# Finding the shear strain between [11-20] and [0001] at which SiC (P6_3mc) reached a chosen minimum direct gap

We searched for the shear strain between [11-20] and [0001] at which SiC (P6_3mc) had a minimum direct gap of 3.125 eV, allowing a deviation of 0.005 eV. All runs used PBE in VASP. We restricted ourselves to 0, +1.8, +3.6 and +5.4 %, because no calculations could be carried out at any other setting.

We began with a run at +3.6 %, which gave 3.073 eV. We were below the target and did not yet know the direction, so we tested +1.8 %. The result was 3.111 eV. Still short of the target, we kept going in the same direction to 0 %. The result was 3.124 eV. That result fell within the tolerance of the target, and we ended the search after three runs.